## Which of the crystals that contain tellurium has the wanted band gap

Which of 11 crystals that contain tellurium has a band gap of 2.16 eV, within 0.06 eV? We calculate the band gap one candidate at a time with G0W0@PBE in VASP. Before the calculations, the structures were relaxed with PBE. The mean atomic mass of each candidate is already known:

```
candidate    structure  mean atomic mass (u)
Zn2TeSe           P3m1                 84.33
MgTe       zinc blende                 75.95
MgZnTe2           P3m1                 86.22
KBiTe2            R-3m                125.82
Y2Te2Se          P-6m2                102.40
BaMgTeSe           R3m                 92.05
Mg2TeS           P-6m2                 52.07
LaTeCl            Pnma                100.65
ZnPbTeSe          P3m1                119.79
SrMgTeSe           R3m                 79.62
MgCdTe2           P3m1                 97.98
```

Among crystals that contain tellurium, mean atomic mass and band gap mostly move in opposite directions: a higher mean atomic mass tends to mean a smaller band gap. This guides our choice. First candidate: ZnPbTeSe, with 1.02 eV. This is too low, so we pick a crystal with a lower mean atomic mass: MgZnTe2, at 86.22 u. It gives 2.15 eV. This crystal fits, and the search is done after two runs.